The aim is to find the thickness of a film with (10-10) faces at which MgTe (wurtzite) has a minimum direct gap of 2.503 eV, within 0.020 eV. The runs use PBEsol in Quantum ESPRESSO 7.5. The possible settings are 4, 7.9, 11.9 and 15.8 Å. Values between them were not calculated.

The first run, at 4 Å, gives 2.877 eV. A result that is too high at an extreme setting leaves settings on one side only. The search therefore continued with 11.9 Å. This run gave 2.451 eV. The target lies between the results at 4 Å and 11.9 Å. The next run is at 7.9 Å, between the two. It gives 2.491 eV. This is close enough to the target. The search took three runs in all.

All runs are given in the following table. They appear in the order in which they were made.

\begin{tabular}{lr}
\hline
thickness (Å) & minimum direct gap (eV) \\
\hline
4 & 2.877 \\
11.9 & 2.451 \\
7.9 & 2.491 \\
\hline
\end{tabular}